### Crystals of space group P4_2/mnm that contain oxygen: screening for a given lattice parameter a

This page records a search among 12 crystals of space group P4_2/mnm that contain oxygen for a lattice parameter a of 4.41 Å (tolerance 0.05 Å). Calculations were done one by one with PBEsol in GPAW. This table gives the mean atomic mass of each candidate, known before the search.

```json
[
  {"candidate": "CrO2", "mean atomic mass (u)": 28},
  {"candidate": "VO2", "mean atomic mass (u)": 28},
  {"candidate": "Ta2ZnO6", "mean atomic mass (u)": 58},
  {"candidate": "HfO2", "mean atomic mass (u)": 70},
  {"candidate": "VCr2O6", "mean atomic mass (u)": 28},
  {"candidate": "CoP2O6", "mean atomic mass (u)": 24},
  {"candidate": "ZnO", "mean atomic mass (u)": 41},
  {"candidate": "NbO2", "mean atomic mass (u)": 42},
  {"candidate": "SnO2", "mean atomic mass (u)": 50},
  {"candidate": "CdO", "mean atomic mass (u)": 64},
  {"candidate": "SiO2", "mean atomic mass (u)": 20},
  {"candidate": "CoSb2O6", "mean atomic mass (u)": 44}
]
```

Earlier results for crystals of space group P4_2/mnm that contain oxygen show that those with a higher mean atomic mass mostly have a larger lattice parameter a. I used this to guide the choice.

First candidate: SiO2, with 4.21 Å.

Below the target, so I went to a higher mean atomic mass. CrO2 (28 u) gives 4.40 Å.

That is close enough to 4.41 Å, so the search ends with this crystal.